Among 11 crystals with the rock-salt structure, we look for one with a transverse speed of sound of 3.13 km/s ± 0.20 km/s. Candidates are calculated one by one with LAK in VASP 6.6.1.

From earlier calculations, the candidates have the following mean nearest-neighbour distances:

```
candidate  mean nearest-neighbour distance (Å)
TiC                                      2.182
NaBr                                     2.936
ZnO                                      2.162
ScN                                      2.265
TaC                                      2.247
GeTe                                     3.055
TiN                                      2.137
InN                                      2.354
NaCl                                     2.801
NiO                                      2.120
LiBr                                     2.749
```

Guide: among crystals with the rock-salt structure, earlier results link a larger mean nearest-neighbour distance with a lower transverse speed of sound in most cases.

Starting with TiN, the calculation gives 5.98 km/s. To lower the result, the next crystal has a larger mean nearest-neighbour distance: NaCl, 2.801 Å, giving 3.15 km/s. The search is over: this is the crystal sought. Total: two runs.